For GeSe2 (I-42d), the pressure that brings the band gap to 1.7 eV within 0.1 eV was sought through calculations with r2SCAN in the unnamed plane-wave code. Calculations can be performed only at the following settings: 0, 2, 4, 6 and 8 GPa.

Initially, a value of 1.1 eV was obtained at 6 GPa. As the value was too low and the direction of change was not yet known, a second run was made at 8 GPa. It gave 1.0 eV.

The direction proved wrong, and a run on the opposite side at 2 GPa gave 1.6 eV. With this, the target was reached to within the tolerance after three runs in total.